Among 10 crystals that contain platinum, a crystal with an effective hole mass of 0.561 mₑ is sought, within a tolerance of 0.030 mₑ. Each candidate is calculated in turn, with rev-vdW-DF2 in CP2K. The band gap of each candidate is known from earlier calculations and is listed below.

| candidate | structure | band gap (eV) |
|---|---|---|
| Cs2PdPt2Se4 | Fmmm | 0.653 |
| ZrPtSe2S2 | P2/m | 0.382 |
| PtSnS4 | P-3m1 | 0.490 |
| PtSn3Se8 | C2/m | 0.293 |
| HfPtSe2S2 | P2/m | 0.464 |
| Zr2PtSnS8 | C2/m | 0.395 |
| TiPtS4 | P2/m | 0.371 |
| ScPtSb | half-Heusler | 0.617 |
| ZrPtS4 | P2/m | 0.589 |
| ZrPt2SnS8 | P2 | 1.101 |

The choice is guided by a trend seen in earlier results for crystals that contain platinum: where the band gap is larger, the effective hole mass is mostly larger as well.

1. First, Cs2PdPt2Se4 was calculated, giving 0.803 mₑ.
2. The result exceeds the target. The next candidate is therefore PtSnS4, whose band gap is smaller at 0.490 eV. Its result was 1.530 mₑ.
3. For PtSnS4, the result moved in the wrong direction. This shows that the band gap is not all that matters. The search continues with the remaining candidates. As the value is too high, the search moved to a smaller band gap, choosing TiPtS4 (0.371 eV). The calculation gave 0.502 mₑ.
4. A linear estimate from the last two results placed the target at a band gap of about 0.378 eV. The nearest candidate left was ZrPtSe2S2 (0.382 eV), which gave 0.514 mₑ.
5. Too low. Following the rule of thumb, Zr2PtSnS8 was chosen next for its larger band gap of 0.395 eV, and it gave 0.551 mₑ.

The result matches the target of 0.561 mₑ, so this is the crystal that was looked for. The search took five runs.